The band gap of crystals that contain gallium: a screening study

Calculations with PBEsol+D3(BJ) in VASP are made one candidate at a time to find which of 11 crystals that contain gallium has a band gap of 0.32 eV, within 0.07 eV. All structures were relaxed with r2SCAN before these calculations. Each candidate is listed below with its mean atomic mass, which is already known.

| candidate | mean atomic mass (u) |
|---|---|
| Al2Ga2SbN3 (Amm2) | 45 |
| AlGaIn2Sb3As (Cm) | 96 |
| Ga2InSbAs2 (Imm2) | 88 |
| Ga2InBi2P (P3m1) | 117 |
| GaCuTe2 (I-42d) | 97 |
| GaInCdO4 (R3m) | 52 |
| Ga2In3As5 (C2) | 86 |
| MgGaInO4 (R3m) | 39 |
| Ga2TeSe2 (P1) | 85 |
| InGaZnO4 (R3m) | 45 |
| SrGa2Se4 (Cccm) | 78 |

The choice of candidates follows a trend seen in earlier results for crystals that contain gallium, where a higher mean atomic mass mostly goes with a smaller band gap.

The search starts with Ga2InBi2P, which gives 0.00 eV. With the result too low, the search turns to a lower mean atomic mass. GaCuTe2, with 97 u, gives 0.29 eV. This lies inside the tolerance, which identifies this crystal as the one sought.